## Target formation energy in crystals of space group R-3m

Goal: find one of 12 crystals of space group R-3m with a formation energy of -0.506 eV/atom, within 0.080 eV/atom. Candidates are calculated one by one with r2SCAN in the unnamed plane-wave code.

For each candidate, the volume per atom is known from earlier calculations. The table shows these values.

| candidate | volume per atom (Å³) |
|---|---|
| MgZn3Se4 | 19.2 |
| Ac4CuHgGe2 | 29.8 |
| Nb5CN4 | 10.9 |
| YSi2 | 21.0 |
| ScVN2 | 9.8 |
| Nb2V3Mo | 15.6 |
| AgSn | 21.8 |
| CuScO2 | 12.7 |
| KBiTe2 | 37.2 |
| CoCuSi4 | 13.3 |
| Ta4W3 | 17.6 |
| Sc3AlN4 | 10.6 |

The search relies on a rule for crystals of space group R-3m. From earlier results, those with a larger volume per atom mostly show a higher formation energy.

1. First candidate: CuScO2. Result: -2.601 eV/atom.
2. Too low. We pick a candidate with a larger volume per atom, Ac4CuHgGe2 (29.8 Å³). The result is -0.492 eV/atom.

This crystal is the match. The search took two runs.